# Finding the biaxial strain in the (001) plane that gives HfSn3Se5S3 (Pm) a chosen mean nearest-neighbour distance

The question here is at which biaxial strain in the (001) plane the mean nearest-neighbour distance of HfSn3Se5S3 (Pm) reaches 2.6047 Å, to within 0.0009 Å. We answer it with PBE+D3(BJ) calculations in VASP 6.6.1. Keep in mind that the search is limited to the settings -2.25, -1.5, -0.75 and 0 %, because runs can only be carried out at these.

To start, we try 0 %, which gives 2.6219 Å. The result so far is too high. Since stretching a crystal usually moves its atoms apart, the next setting should lie on the side that corrects this, so we ran -1.5 %, which gave 2.6096 Å.

The last two runs define a straight line, and it meets the target at about -2.10 %. Since -2.25 % is the nearest setting we can use, we run there and find 2.6042 Å. That is close enough to the target of 2.6047 Å, and no further runs were needed. In total the search took three runs.